# Adjustment of biaxial strain in the (0001) plane to reach the required effective hole mass of Li2TaNbO6 (R3)

At which biaxial strain in the (0001) plane does the effective hole mass of Li2TaNbO6 (R3) come to 1.73 mₑ, within 0.01 mₑ? PBE calculations in SIESTA were used to find out. The calculations could be set up at -2, -1, 0 and +1 % and at no other settings.

Run one was done at 0 % and gave 1.91 mₑ. The first value was above the target. A probe at +1 % was made next and yielded 1.95 mₑ. Reversing direction after the wrong step, a run at -1 % yielded 1.83 mₑ. A straight line through the last two runs reached the target at about -2.7 %. The nearest available setting was -2 %, which gave 1.74 mₑ. This was within the tolerance, and the search ended after four runs.